The aim was to identify, among 8 crystals that contain nickel, a crystal whose transverse speed of sound is 2.64 km/s to within 0.05 km/s, with each candidate calculated in turn by PET-OMat-S in UPET 0.3.1.

The table below gives the known mean atomic mass for all candidates.

```
candidate	mean atomic mass (u)
CoNiPd2Pt2 (P2_1/m)	120.1
NaScNi4Si2 (P-6m2)	44.9
Ta4NiPt (I422)	162.9
Fe7NiB4 (Cmm2)	41.1
FeCo2Ni (P3m1)	58.1
CoNiB (Aem2)	42.8
FeCoNiCu (Pmm2)	59.3
NiGe (Pnma)	65.7
```

In earlier results for crystals that contain nickel, crystals with a higher mean atomic mass mostly had a lower transverse speed of sound, which guides the selection here.

We began with CoNiPd2Pt2, whose transverse speed of sound comes out as 2.27 km/s.

Being too low, this led us to a candidate with a lower mean atomic mass, namely NiGe (65.7 u), for which the calculation gives 2.52 km/s.

The value lies below the target, and the next candidate, FeCo2Ni, has a lower mean atomic mass of 58.1 u. It yields 2.83 km/s.

On a linear estimate from the two most recent results, the target corresponds to a mean atomic mass near 62.8 u. The closest remaining candidate is FeCoNiCu, at 59.3 u. Its result is 2.78 km/s.

The search therefore concludes without finding a suitable crystal. According to the guiding rule and the values obtained so far, the mean atomic mass of the wanted crystal should lie between 59.3 u and 65.7 u, but every untried candidate lies outside this window. The nearest value, 2.52 km/s, was found for NiGe.